# Finding the pressure that gives AlInP2 (R3m) the wanted lattice parameter a

The task here is to find the pressure at which AlInP2 (R3m) has a lattice parameter a of 4.0585 Å, allowing 0.0020 Å either way. The calculations use GFN1-xTB in tblite. For this question, I am limited to 0, 0.5, 1 and 2 GPa.

At 2 GPa the calculation gives 4.0303 Å. My result is too low at this point. Since pressure usually shortens the lattice parameters, the next setting should be 0.5 GPa. It gives 4.0578 Å. This is within the tolerance, so the search ends here.